# Finding the biaxial strain in the (001) plane that gives Ti2ZnPd (P4/mmm) the wanted mean nearest-neighbour distance

For Ti2ZnPd (P4/mmm), we want the biaxial strain in the (001) plane at which its mean nearest-neighbour distance equals 2.750 Å within 0.002 Å. Runs with MACE-MPA-0 in MACE settle this. Calculations were possible only at -1, 0, +1 and +2 %.

Our first run is at +2 %, and it comes out at 2.754 Å.

The value so far is too high. Since stretching a crystal usually moves its atoms apart, the next setting should lie on the side that corrects this, so we try +1 %, which gives 2.744 Å. Neither +1 % nor +2 % brings the result within the tolerance, although the target of 2.750 Å lies between the two, and no setting sits between them. The best we can do is +2 %, which gives 2.754 Å. Drawing a straight line between the two results, the target would be reached at about +1.6 %.